At which strain along [010] under uniaxial stress does the volume per atom of Ti3Sn (Cmcm) reach 16.87 Å³, within 0.01 Å³? To answer this, calculations with LDA in SIESTA are run at several settings. The settings available for the runs are limited to -1, 0, +1 and +2 %.

The first run, at 0 %, gives 16.94 Å³. The result up to this point is too high. It is known that stretching a crystal usually gives it more volume, so the setting has to be shifted accordingly, and with −1 % the calculation gives 16.88 Å³. This lies within the tolerance of the target, so the search ends here.